Which of the crystals that contain silicon has the wanted minimum direct gap

Which of 14 crystals that contain silicon reaches a minimum direct gap of 4.890 eV, within 0.200 eV? PBEsol calculations in GPAW 26.7.0 test one candidate at a time.

Earlier calculations give the volume per atom of each candidate:

| candidate | structure | volume per atom (Å³) |
|---|---|---|
| MgZnSi2N4 | Pc | 10.50 |
| Ba6SiGeO10 | I-42m | 16.81 |
| CdCu2SiSe4 | I-4 | 22.10 |
| K3SiCl7 | P4/mbm | 26.38 |
| Si4GeC5 | I-4 | 10.69 |
| Ba3Si6N4O9 | P3 | 14.11 |
| SiSn | Amm2 | 26.78 |
| Si7Ge | Pm | 20.42 |
| SiGe3 | P-6m2 | 22.16 |
| TiSi3C4 | P-4m2 | 11.03 |
| TiSi2C3 | I-4m2 | 11.24 |
| CdCu2SiSe4 | I-42m | 22.02 |
| CaSiO3 | cubic perovskite | 9.22 |
| SnSiO3 | cubic perovskite | 9.96 |

For crystals that contain silicon, earlier results suggest that the minimum direct gap is mostly smaller where the volume per atom is larger, so the choice follows the volume per atom.

First candidate: CdCu2SiSe4 (I-4), with a minimum direct gap of 0.413 eV. The result is too low. Next comes CaSiO3, whose volume per atom is smaller (9.22 Å³). It gives 4.818 eV. This is the crystal that was wanted, and the search ends.